### Screening crystals that contain gallium by band gap

We look for a crystal among 16 crystals that contain gallium with a band gap of 0.59 eV, to within 0.10 eV. Each candidate is calculated separately, using WC in GPAW. We did not relax the structures with the same method: that step was done with HSE06.

For every candidate, the mean atomic mass is known beforehand and given below.

```
candidate	structure	mean atomic mass (u)
Ga2TeSe2	P1	85.0
AlGa3Ag4S8	C2	57.8
Ba2Al3GaO8	P3	39.5
GaCuO2	R-3m	41.3
AlGa3Ag4Te8	C2	105.5
Ga2Te3	Cc	104.4
Ga2Te2Se	Cc	94.7
AlGaO3	R3c	28.9
GaBiTeO6	P312	55.8
GaSiO3	P-31m	29.2
NbGaO4	P2/c	37.8
ZnGaAsS	R3m	60.5
Ga2Ag2TeSe3	C2	90.0
Ga4Te5Se	P1	99.6
Ba2AlGa3O8	P3	45.6
BaAlGaO4	P6_3	42.6
```

The search is guided by a trend seen in earlier results for crystals that contain gallium. Those with a higher mean atomic mass mostly have a smaller band gap. For the first candidate, Ba2Al3GaO8, the calculation gives 3.78 eV. The target lies below this result, so the search continues with Ga2Te3, which has a higher mean atomic mass of 104.4 u. It yields 0.65 eV. With 0.65 eV, Ga2Te3 meets the target. In total we needed two runs.